### Biaxial strain in the (0001) plane as a handle on the in-plane stress of AlGa2In3As3P3 (P31m)

Here's the question: at which biaxial strain in the (0001) plane does the in-plane stress of AlGa2In3As3P3 (P31m) reach 0.61 GPa, to within 0.10 GPa? We answer it with PBE calculations in the unnamed plane-wave code. Our options for the calculation are -1, -0.5, +0.5 and +1 %. Any answer has to be one of these.

At +1 %, the first calculation comes out at 1.24 GPa. So far the result is too high. We know that more stretching needs more tensile stress. That points us to -0.5 %, which comes out at -0.66 GPa. Put a straight line through the last two results and it crosses the target around +0.50 %. The closest setting on offer is +0.5 %, which gives 0.63 GPa. That is within the tolerance, so we stop.

All the runs just described are collected below, in the order they were carried out.

| strain (%) | in-plane stress (GPa) |
|---|---|
| 1 | 1.24 |
| -0.5 | -0.66 |
| 0.5 | 0.63 |